Which of 9 silver-doped crystals has a change in volume per atom of 2.907 %, within 0.100 %? We calculate the change in volume per atom for one candidate at a time with LDA in SIESTA.

The table below gives the distance to the site's neighbours for each candidate, as obtained in earlier calculations.

| candidate | crystal structure | defect | mean distance to neighbours (Å) |
|---|---|---|---|
| Na2MgZnAs2 | P-4m2 | Ag-doped, −2% biaxial strain in the (001) plane, cell of 24 atoms | 2.796 |
| CuInS2 | I-42d | Ag-doped, cell of 32 atoms | 2.459 |
| ZnGaInTe4 | I-4 | Ag-doped, cell of 35 atoms | 2.732 |
| Mg4GeSnO8 | P3m1 | Ag-doped, cell of 28 atoms | 2.282 |
| CdHgTeS | R3m | Ag-doped, cell of 28 atoms | 2.631 |
| InAs | zinc blende | Ag-doped, cell of 32 atoms | 2.514 |
| CdCu2SnTe4 | I-42m | Ag-doped, cell of 32 atoms | 2.710 |
| Li2CuO2 | Immm | Ag-doped, cell of 25 atoms | 2.104 |
| SrH2 | fluorite | Ag-doped, cell of 48 atoms | 2.648 |

Among silver-doped crystals, a larger distance to the site's neighbours has mostly gone together with a smaller change in volume per atom in earlier results. This helps us decide which candidate to try.

Ag-doped SrH2 goes first, with a change in volume per atom of -1.058 %. The value is too low. Ag-doped Li2CuO2 has a smaller distance to the site's neighbours, namely 2.104 Å, so it comes next, giving 2.937 %. This is the crystal we were looking for, and the search ends here.